Candidates for a given formation energy among crystals of four elements

Among 10 crystals of four elements, a crystal with a formation energy of -0.48 eV/atom, within 0.07 eV/atom, is sought. Candidates are calculated one after the other with r2SCAN in VASP. The volume per atom of each candidate, as known from earlier calculations, is listed in the following table.

<table>
<tr><th>candidate</th><th>structure</th><th>volume per atom (Å³)</th></tr>
<tr><td>FeRuBi2O6</td><td>C2/m</td><td>12.70</td></tr>
<tr><td>Li2BiSbTe4</td><td>Pmma</td><td>29.43</td></tr>
<tr><td>Si2Sn2SO7</td><td>Cm</td><td>12.76</td></tr>
<tr><td>NbAlPb2O6</td><td>Amm2</td><td>12.31</td></tr>
<tr><td>TiNb3CN3</td><td>P4/mmm</td><td>10.59</td></tr>
<tr><td>CuAuBiSb</td><td>P3m1</td><td>22.44</td></tr>
<tr><td>HgPbTeS</td><td>Pmm2</td><td>30.41</td></tr>
<tr><td>NaIn2AgSe4</td><td>I-4</td><td>29.26</td></tr>
<tr><td>ZnPb2Te2Se</td><td>P3m1</td><td>31.29</td></tr>
<tr><td>Ti3VC2N2</td><td>R3m</td><td>9.57</td></tr>
</table>

Among crystals of four elements, a larger volume per atom has mostly been found together with a higher formation energy in earlier results. The choice of the next candidate is guided by this. A first calculation was made for HgPbTeS, giving -0.28 eV/atom. Since the result was too high, NaIn2AgSe4 was chosen next for its smaller volume per atom of 29.26 Å³. A value of -0.76 eV/atom was obtained. Since the result was too low, Li2BiSbTe4 was chosen next for its larger volume per atom of 29.43 Å³. A value of -0.48 eV/atom was obtained. This is the crystal that was looked for, and no further candidates are examined. In total, three runs were required.